Question for this entry: at which biaxial strain in the (100) plane does the mean nearest-neighbour distance of Sr3ZrHfTiO9 (Amm2) come to 2.091 Å (within 0.001 Å)? I answer it with LDA runs in VASP. The settings open to me are -1.5, -0.75, 0, +0.75 and +1.5 %, and nothing else.

Starting at +0.75 %, I get 2.104 Å. The current value is too high, and stretching a crystal usually moves its atoms apart. That points me to 0 %, which came out at 2.101 Å. The last step went the right way but not far enough, so I went further, to -0.75 %. It gives 2.097 Å. The last two runs, joined by a straight line, point to about -1.87 %. The closest I can take is -1.5 %, which gives 2.091 Å. That matches 2.091 Å within tolerance. Done.